Which of 11 films that contain cadmium has a work function of 5.113 eV, within 0.050 eV? We answer this by calculating the work function of one candidate after another with WC in SIESTA. Values of mean nearest-neighbour distance for all candidates, known from earlier calculations, are collected in the table below.

| candidate | crystal structure | film | mean nearest-neighbour distance (Å) |
|---|---|---|---|
| CaIn2Cd3Au6(110) | – | 7 Å, In at the surface | 2.915 |
| Cd4PbS5(010) | C2/m | 5.8 Å | 2.654 |
| CaCdAu2(110) | – | 7 Å, Ca at the surface | 2.919 |
| Mg3Cd(0001) | – | 10 Å, Cd at the surface | 3.097 |
| Mg6CdPb(0001) | – | 10 Å, Pb at the surface | 3.088 |
| Mg6CdPd(0001) | – | 10 Å, Pd at the surface | 2.898 |
| Mg6CdAu(0001) | – | 10 Å, Au at the surface | 2.954 |
| CaCd3Ag2Au6(110) | – | 7 Å, Ag at the surface | 2.853 |
| In2CdSn3(010) | – | 10 Å, Cd at the surface | 3.095 |
| Cd3Ni2O5(110) | – | 9 Å, Ni at the surface | 1.991 |
| CaMg2Cd3Au6(110) | – | 7 Å, Mg at the surface | 2.870 |

Among films that contain cadmium, a larger mean nearest-neighbour distance mostly goes with a smaller work function, according to earlier results. The search uses this trend. The calculation begins with Cd4PbS5(010) and yields 4.549 eV. The value is too low. We therefore turn to Cd3Ni2O5(110), whose mean nearest-neighbour distance is smaller at 1.991 Å, and obtain 5.129 eV. This crystal meets the target, and no further candidates are examined.